Using Quantum ESPRESSO 7.5 at the PBE level, we search for the biaxial strain in the (001) plane that brings the mean nearest-neighbour distance of V5P4Br4 (Cm) to 2.392 Å within 0.001 Å. Within this study, simulations are restricted to -1, 0, +1 and +2 %.

Starting from 0 %, the result is 2.396 Å. Physical reasoning sets the next step: stretching a crystal usually moves its atoms apart. As the value is too high, the search continues at -1 % and obtains 2.392 Å. Agreement with the target of 2.392 Å is within the tolerance, which concludes the search after two runs.